I want to find which of the 11 crystals that contain bismuth reaches a minimum direct gap of 1.36 eV, within 0.07 eV. To answer this I calculate one candidate at a time with PBE in VASP.

I collected the volume per atom of the candidates from earlier calculations in the following table.

| candidate | structure | volume per atom (Å³) |
|---|---|---|
| CdBi2S4 | I-42d | 27.1 |
| Sr2TaBiO6 | I4/m | 15.2 |
| BiVO4 | I4_1/a | 13.1 |
| Na2BiSbO4 | C2 | 16.1 |
| Na3BiSe3 | P2_13 | 26.3 |
| KLi6BiO6 | R-3m | 11.0 |
| NaBiO2 | R-3m | 15.6 |
| Bi3SbO7 | P-1 | 15.5 |
| Li3Bi | Fm-3m | 18.9 |
| Al3BiSb2 | I-4m2 | 31.2 |
| LaAl2BiO6 | R32 | 11.1 |

Earlier results for crystals that contain bismuth show that those with a larger volume per atom mostly have a smaller minimum direct gap. This relation guides the choice among the candidates. Starting with LaAl2BiO6, I obtain a minimum direct gap of 2.78 eV. Since the result is above the target, I picked a crystal with a larger volume per atom: Na3BiSe3, at 26.3 Å³. It gives 1.93 eV. Above the target, so next comes Al3BiSb2, whose volume per atom is larger at 31.2 Å³. It gives 0.62 eV. A straight line through the last two points gives a target volume per atom of roughly 28.4 Å³. Among those left, CdBi2S4 is closest at 27.1 Å³, and its result is 1.39 eV. That matches the target of 1.36 eV, and the search ends after four runs.